## Selection of a crystal with a target ionisation energy from films with (11-20) faces

An ionisation energy of 4.865 eV, within 0.100 eV, is the target of this search among 14 films with (11-20) faces. For each candidate, the ionisation energy is obtained from a separate PBE calculation in Quantum ESPRESSO. The following table lists the band gap of every candidate, as known from earlier calculations.

\begin{tabular}{lrrr}
\hline
candidate & crystal structure & film & band gap (eV) \\
\hline
Al4InAs2P3(11-20) & R3m & 8.0 Å & 1.340 \\
ScAlGaN3(11-20) & P3m1 & 6.1 Å & 0.836 \\
YAlO3(11-20) & R-3c & 8.0 Å & 3.881 \\
GaAlN2(11-20) & P3m1 & 7.9 Å & 2.055 \\
In2B2P3N(11-20) & – & 7 Å, N at the surface & 0.806 \\
ZnCdBrN(11-20) & R3m & 3.5 Å & 0.374 \\
YAlN2(11-20) & R3m & 5.1 Å & 0.953 \\
K5BrCl4(11-20) & R-3m & 6.8 Å & 3.817 \\
Y2ScAlN4(11-20) & R-3m & 6.6 Å & 1.299 \\
SiGe2Sn(11-20) & P3m1 & 4.2 Å, H-capped & 2.382 \\
Al2CS(11-20) & P3m1 & 6.9 Å & 1.513 \\
AlGa2InAs4(11-20) & R3m & 8.3 Å & 1.147 \\
In2BAs3(11-20) & P3m1 & 6.1 Å & 0.296 \\
Li2NbSbO6(11-20) & R-3 & 5.2 Å & 2.474 \\
\hline
\end{tabular}

Earlier results for films with (11-20) faces show that those with a larger band gap mostly have a higher ionisation energy. This is used to guide the choice of candidates.

As the first candidate, ScAlGaN3(11-20) is calculated, and its ionisation energy comes out as 4.342 eV. This result is below the target, so a crystal with a larger band gap is taken next: Al2CS(11-20), whose band gap is 1.513 eV. It gives 4.894 eV. With this result inside the tolerance, the crystal is identified as the one sought, after two runs.